Screening crystals that contain antimony by volume per atom

Which of 11 crystals that contain antimony has a volume per atom of 29.3 Å³, to within 0.5 Å³? The volume per atom is calculated for one candidate at a time, with PBE+D3(BJ) in GPAW.

The table below lists the mean atomic mass of each candidate, which is already known.

| candidate | structure | mean atomic mass (u) |
|---|---|---|
| Al2BiSb | P4mm | 96 |
| Sb2I3Cl3 | P31m | 91 |
| Sb2S3 | R-3m | 68 |
| Sb2Te2Se | R-3m | 116 |
| In6SbAs2P3 | P31m | 88 |
| AlGa3Sb2P2 | Amm2 | 68 |
| Al4Sb2AsP | Cm | 57 |
| Hg2Sb2Te5 | P-3m1 | 143 |
| LaSb | rock salt | 130 |
| NbSbCl | P3m1 | 83 |
| NbSbAs2F2 | P-6m2 | 67 |

Previous work on crystals that contain antimony shows that a higher mean atomic mass mostly comes with a larger volume per atom, which gives us a sensible order in which to try the candidates. For Al2BiSb, the first candidate, the calculated volume per atom is 26.6 Å³. Too low. A higher mean atomic mass should help, so Sb2Te2Se is next, with a mean atomic mass of 116 u. It gives 29.5 Å³. That is within the tolerance, so the search ends here after two runs.